The question to be answered is which of 15 crystals that contain magnesium has a band gap of 4.135 eV, within 0.200 eV. The band gap is calculated for one candidate at a time with LAK in VASP. The geometries were taken from an earlier relaxation carried out with PBE. The following table gives the known mean atomic mass of every candidate.

```
candidate,mean atomic mass (u)
MgO2 (rutile),19
Mg4GeSnO8 (P3m1),30
Mg4HfGeO8 (P3m1),34
Mg4SiSnO8 (F-43m),27
MgSnO3 (C2/m),38
MgHg3Pb2S6 (P4/mmm),103
YMgInAu (F-43m),106
SrMg2Sb2 (P-3m1),76
Mg2AsI (R3m),63
MgMn6AlGa2As3 (P-6m2),57
MgZnO2 (Pm),30
Mg4CdTeS4 (R3m),47
MgMn5Ir2 (Amm2),85
La2MgTiO6 (P2_1/c),45
MgPb2TeO6 (P4/mmm),66
```

Earlier results for crystals that contain magnesium show that those with a higher mean atomic mass mostly have a smaller band gap. This is used to guide the choice of the next candidate. La2MgTiO6 is calculated first. The result is 3.821 eV. Since the result falls short of the target, the next candidate should have a lower mean atomic mass. MgSnO3 is chosen (38 u), and 2.784 eV is obtained. Against expectation, MgSnO3 has taken the search further from the target. Thus the mean atomic mass alone does not decide the outcome, and further candidates must be tried. A value below the target calls for a crystal with a lower mean atomic mass. The choice falls on Mg4SiSnO8 (27 u), which yields 3.945 eV. This crystal meets the target within the tolerance, and no further candidates are examined after three runs.